On the thickness of a film with (110) faces at which ZnTe (zinc blende) attains a prescribed minimum direct gap

To find the thickness of a film with (110) faces that brings the minimum direct gap of ZnTe (zinc blende) to 1.9 eV within 0.1 eV, a series of PBEsol calculations was run in GPAW. All structures had been relaxed beforehand at the r2SCAN level. Calculations are, however, available only at 4.4, 8.7, 13.1 and 17.5 Å, so the answer must be drawn from these settings alone.

At 13.1 Å, the calculation yields 1.6 eV. This is too low, and a single run does not show in which direction to proceed, so a second run is made at 4.4 Å. It gives 2.5 eV.

The results at 4.4 Å and 13.1 Å fall on either side of the target. A run at the intermediate setting 8.7 Å gives 1.9 eV. This agrees with the target of 1.9 eV to within the tolerance, and the search ends after three runs.